Among 12 crystals that contain germanium, one with a longitudinal speed of sound of 7.334 km/s within 0.200 km/s is sought. The calculations use MACE-MPA-0 in MACE, one candidate at a time. Known values of mean atomic mass for the candidates are collected below.

| candidate | structure | mean atomic mass (u) |
|---|---|---|
| ZrGeO4 | Cmmm | 38.0 |
| GeSnS4 | I-4 | 53.3 |
| Ge2Sn2Te3Se | Cm | 105.6 |
| SiGe2SnO8 | Immm | 35.0 |
| NiPdIr2SiGe3 | Pm | 99.4 |
| Ge7Pb | P3m1 | 89.5 |
| Zr2GeSnO8 | Cmm2 | 41.8 |
| Zr3GeSn2 | Cm | 97.3 |
| PdPt3Si2Ge2 | Pm | 111.6 |
| GeSnPb3C3 | Pmm2 | 106.1 |
| Ga2Ge | I4/mcm | 70.7 |
| WSiGe | Fmm2 | 94.9 |

For crystals that contain germanium, earlier results indicate that longitudinal speed of sound mostly falls where mean atomic mass is higher. The search uses this to pick candidates. The first candidate is GeSnS4, with a longitudinal speed of sound of 3.158 km/s. Since the result is too low, SiGe2SnO8 is chosen next for its lower mean atomic mass of 35.0 u, and it gives 7.886 km/s. Next, ZrGeO4 is chosen, since its mean atomic mass of 38.0 u lies nearest to the 37.1 u given by a straight line through the last two results. It gives 7.707 km/s. Too high. Next is Zr2GeSnO8, whose mean atomic mass of 41.8 u is higher, with a result of 7.261 km/s. That matches 7.334 km/s closely enough, so the search stops after four runs.